A Young's modulus of 43.79 GPa, to within 7.00 GPa, is sought among 11 crystals that contain barium. Each candidate in turn is calculated with PBE in VASP.

The following table lists the formation energy of the candidates, drawn from calculations carried out earlier.

| candidate | structure | formation energy (eV/atom) |
|---|---|---|
| BaSrLiReO6 | F-43m | −2.34 |
| CsBa2AsBr2 | P-6m2 | −1.63 |
| BaCaZr2O6 | Pmm2 | −3.26 |
| Ba2TaInO6 | P4/mmm | −2.61 |
| BaNbAsO6 | P312 | −2.29 |
| Ba2CaWO6 | I4/m | −2.83 |
| K2BaS2 | P-3m1 | −1.43 |
| BaCa3S | Pm-3m | −0.63 |
| Ba2HfPbO6 | Fm-3m | −2.55 |
| BaSr3Cl4F4 | I4mm | −3.26 |
| BaCl2 | fluorite | −2.62 |

In earlier results for crystals that contain barium, a lower Young's modulus was mostly found where the formation energy was higher. This relation, limited to crystals that contain barium, is used to select candidates. The first candidate is BaCaZr2O6, with a Young's modulus of 155.84 GPa. Since the result exceeds the target, CsBa2AsBr2 is chosen next for its higher formation energy of −1.63 eV/atom. Its value is 25.58 GPa. Too low, so the search moves to a lower formation energy. BaNbAsO6, at −2.29 eV/atom, yields 100.15 GPa. The search ends here without a result. By the rule applied and the data gathered, the formation energy of the wanted crystal ought to lie between −2.29 eV/atom and −1.63 eV/atom. No remaining candidate has a value in this window. The closest approach was 25.58 GPa, for CsBa2AsBr2.